Calculations with PET-OMat-S in UPET determine which biaxial strain in the (100) plane brings the strain normal to the plane of SiSnC2 (P-4m2) to 0.184 %, within 0.040 %. The available settings are restricted to -1, -0.5, +0.5 and +1 %.

The search starts at -1 %, which gives 0.402 %.

-0.5 % is chosen next because the value so far is too high and a crystal that is stretched in a plane usually gets thinner across it. It gives 0.178 %.

This meets the target of 0.184 % within the tolerance, and the search is complete after two runs.

By interpolation, the value would equal 0.184 % exactly at about -0.513 %.